The aim is to find the pressure for which NaLi2F3 (Immm) has a mean nearest-neighbour distance of 1.971 Å, with a tolerance of 0.003 Å. Each run is a calculation with PBEsol in the unnamed code. Keep in mind that runs exist for 0, 1.5, 3, 4.5 and 6 GPa only.

The first run, at 0 GPa, gives 2.020 Å. The value so far is too high. Since pressure usually brings the atoms closer together, the next run moves to 3 GPa, which gives 1.993 Å.

A linear estimate from the last two runs puts the target near 5.4 GPa. We use the closest available setting, 6 GPa, and get 1.970 Å. This is within tolerance: 1.970 Å at 6 GPa. The search took three runs.